Selecting among films that contain magnesium by surface energy

Calculations with PBE in the unnamed plane-wave code determine the surface energy of 14 films that contain magnesium, one at a time, until one comes to 0.423 J/m², within 0.050 J/m². Earlier calculations give the mean nearest-neighbour distance for every candidate, as listed below.

| candidate | crystal structure | film | mean nearest-neighbour distance (Å) |
|---|---|---|---|
| Mg4Te3Se(11-20) | P3m1 | 11.3 Å | 2.689 |
| Mg2Cd2TeSe3(11-20) | P3m1 | 11.0 Å | 2.616 |
| Mg2ZnHgO4(010) | Amm2 | 15.9 Å | 1.995 |
| MgZn2Te3(11-20) | P3m1 | 8.9 Å | 2.656 |
| Mg3Zn2O5(001) | Immm | 22.7 Å | 2.104 |
| MgSnO3(11-20) | R-3 | 8.0 Å | 2.023 |
| ScAlMgO4(11-20) | R3m | 8.2 Å | 1.911 |
| MgGeP2(010) | Pna2_1 | 4.1 Å | 2.303 |
| MgZn3Cd2O6(100) | C2 | 15.2 Å | 2.002 |
| MgS2(11-20) | R-3m | 21.9 Å | 2.262 |
| MgZnSeS(11-20) | P3m1 | 12.1 Å | 2.400 |
| Li2Mg(100) | Cmcm | 7.3 Å | 2.820 |
| MgCdO2(10-10) | R-3m | 4.5 Å | 2.018 |
| MgSe(110) | rock salt | 5.8 Å | 2.691 |

The choice among films that contain magnesium is guided by earlier results. Within films that contain magnesium, a larger mean nearest-neighbour distance mostly comes with a lower surface energy. First, MgZn3Cd2O6(100) is calculated: 0.782 J/m². Too high, so the search moves to a larger mean nearest-neighbour distance. MgS2(11-20), with 2.262 Å, gives 0.564 J/m². Linear estimation places the target at a mean nearest-neighbour distance near 2.430 Å. Among the candidates left, MgZnSeS(11-20) lies nearest, at 2.400 Å, and its result is 0.293 J/m². A straight line through the last two points suggests a mean nearest-neighbour distance of about 2.334 Å, so MgGeP2(010), with 2.303 Å, is next. It gives 0.534 J/m². Expected range for the mean nearest-neighbour distance: 2.303 Å to 2.400 Å, from the results so far and the search rule. Target: 0.423 J/m². No untried candidate falls inside this range. Nearest computed value: 0.534 J/m², for MgGeP2(010).